This memo records a search among 15 crystals that contain gallium for a Young's modulus of 36 GPa within 7 GPa, calculating one candidate at a time with MACE-MPA-0 in MACE 0.3.16. Candidate formation energies from earlier calculations are tabulated below.

```json
[
  {"candidate": "GaInAg2S4", "structure": "I-42m", "formation energy (eV/atom)": -0.4676},
  {"candidate": "GaIn2Cu3O6", "structure": "P-3m1", "formation energy (eV/atom)": -1.3033},
  {"candidate": "ZnGaIn3CdO8", "structure": "R3m", "formation energy (eV/atom)": -1.6693},
  {"candidate": "Al2GaSb3As4P2", "structure": "Cm", "formation energy (eV/atom)": -0.1064},
  {"candidate": "Y5GaN6", "structure": "P-6m2", "formation energy (eV/atom)": -1.3635},
  {"candidate": "Ta12Ga3Ge", "structure": "Fm-3", "formation energy (eV/atom)": -0.1586},
  {"candidate": "AlGa3In4P8", "structure": "P3m1", "formation energy (eV/atom)": -0.3276},
  {"candidate": "AlGa2As2P", "structure": "Pm", "formation energy (eV/atom)": -0.4263},
  {"candidate": "GaAuBi2", "structure": "P4/mmm", "formation energy (eV/atom)": 0.0652},
  {"candidate": "Sc2GaInO6", "structure": "R-3", "formation energy (eV/atom)": -2.7281},
  {"candidate": "GaNi2As", "structure": "Pmn2_1", "formation energy (eV/atom)": -0.3135},
  {"candidate": "MnGaFePt", "structure": "F-43m", "formation energy (eV/atom)": -0.3034},
  {"candidate": "Ga2Fe", "structure": "P4/mmm", "formation energy (eV/atom)": -0.1352},
  {"candidate": "AlGaIn2O6", "structure": "P-6m2", "formation energy (eV/atom)": -2.1506},
  {"candidate": "AlGaO3", "structure": "R3c", "formation energy (eV/atom)": -2.5764}
]
```

The choice of candidate follows a trend seen in earlier results for crystals that contain gallium. There, a higher formation energy mostly comes with a lower Young's modulus.

The first candidate is Ga2Fe, with a Young's modulus of 110 GPa. To bring the value down, a crystal with a higher formation energy is taken: GaAuBi2, at 0.0652 eV/atom. Its result is 16 GPa. A straight line through the last two results places the target at a formation energy of about 0.0226 eV/atom. Of the remaining candidates, Al2GaSb3As4P2 is nearest, at -0.1064 eV/atom, and gives 55 GPa. After three runs, the search ends with no crystal found. On the evidence and the guiding rule, the required formation energy lies between -0.1064 eV/atom and 0.0652 eV/atom, and no remaining candidate has a formation energy in that range. The nearest value obtained was that of Al2GaSb3As4P2, 55 GPa.